Goal: find among 15 crystals that contain zinc a crystal whose isotopically pure lattice thermal conductivity at 300 K is 10.68 W/(m K), within 0.60 W/(m K). Each candidate was calculated separately with PET-OMAD-S in UPET 0.3.1. Values of transverse speed of sound for all candidates were available from earlier calculations:

```json
[
  {"candidate": "Mg3ZnSn2O8 (R-3m)", "transverse speed of sound (km/s)": 3.880},
  {"candidate": "Zn3CdSe2S2 (P3m1)", "transverse speed of sound (km/s)": 2.245},
  {"candidate": "Ca2ZnN2 (I4/mmm)", "transverse speed of sound (km/s)": 3.404},
  {"candidate": "SrZn2N2 (P-3m1)", "transverse speed of sound (km/s)": 3.638},
  {"candidate": "Zn2Cd2TeS3 (P3m1)", "transverse speed of sound (km/s)": 1.913},
  {"candidate": "ZnCO3 (R-3c)", "transverse speed of sound (km/s)": 3.608},
  {"candidate": "ZnBeS2 (P-4m2)", "transverse speed of sound (km/s)": 3.631},
  {"candidate": "Mg3ZnSi2O8 (R-3m)", "transverse speed of sound (km/s)": 4.878},
  {"candidate": "ZnCdTe2 (P3m1)", "transverse speed of sound (km/s)": 1.728},
  {"candidate": "ZnCdHgTe3 (Imm2)", "transverse speed of sound (km/s)": 1.542},
  {"candidate": "Sr2ZnN2 (I4/mmm)", "transverse speed of sound (km/s)": 2.773},
  {"candidate": "MgZn2S3 (P3m1)", "transverse speed of sound (km/s)": 2.748},
  {"candidate": "ZnCdO2 (P3m1)", "transverse speed of sound (km/s)": 2.054},
  {"candidate": "ZnO (rock salt)", "transverse speed of sound (km/s)": 3.202},
  {"candidate": "ZnHg3Te4 (P-43m)", "transverse speed of sound (km/s)": 1.358}
]
```

The choice followed earlier results for crystals that contain zinc, in which a higher transverse speed of sound was mostly accompanied by a higher isotopically pure lattice thermal conductivity at 300 K.

1. The search began with MgZn2S3. Its isotopically pure lattice thermal conductivity at 300 K was 17.55 W/(m K).
2. This was too high, so a crystal with a lower transverse speed of sound came next: ZnCdTe2, whose transverse speed of sound is 1.728 km/s. It gave 3.58 W/(m K).
3. From a linear estimate through the last two results, the target lay near a transverse speed of sound of 2.246 km/s. Of the candidates left, Zn3CdSe2S2 came closest with 2.245 km/s. It gave 8.60 W/(m K).

Between 2.245 km/s and 2.748 km/s was where the transverse speed of sound of the wanted crystal should have been, according to the search rule and the results collected. When the search ended, no candidate left untried had a transverse speed of sound in that range. The result nearest to it came from Zn3CdSe2S2, at 8.60 W/(m K).